Calculations with PBE+D3(BJ) in CP2K 2026.2 search 10 crystals of space group P-3m1 for an effective electron mass of 0.213 mₑ, within 0.020 mₑ. One candidate is calculated at a time.

Earlier calculations give the minimum direct gap of each candidate. The table below lists them.

| candidate | minimum direct gap (eV) |
|---|---|
| Ca2Sb2Te5 | 0.41 |
| RbAgI2 | 2.23 |
| MgB2Cl8 | 3.30 |
| RbAgCl2 | 2.52 |
| Cs5RbBr6 | 4.43 |
| Sb2O3 | 0.71 |
| CaMg2Bi2 | 0.60 |
| RbAgBr2 | 2.17 |
| CaH2O2 | 4.25 |
| Ga2TeSe | 0.46 |

The search was guided by earlier results for crystals of space group P-3m1. In these, the effective electron mass is mostly larger where the minimum direct gap is larger. First, RbAgBr2 is tried. It gives an effective electron mass of 0.292 mₑ. This exceeds the target. Sb2O3 is chosen next, since its minimum direct gap of 0.71 eV is smaller. The result is 0.220 mₑ. This crystal is the one sought. The search needed two runs in total.